Exercise: at which strain along [010] under uniaxial stress does the electronic permittivity of Si2GeSnO8 (P2/m) reach 4.171, within 0.005? We answer this with calculations using PBE in VASP 6.6.1. A calculation is possible at 0, +1, +2 and +3 %, but at no other setting.

The first setting is 0 %. The value there is 4.070. Step 2. The value from the first run is too low. That run used an end setting, so all remaining settings lie on one side of it. We take +1 % next. The result is 4.101. Draw a straight line through the last two results. It meets the target near +3.3 %. We run at +3 %, the closest setting. The result is 4.173. The result lies within the tolerance. We are done after three runs.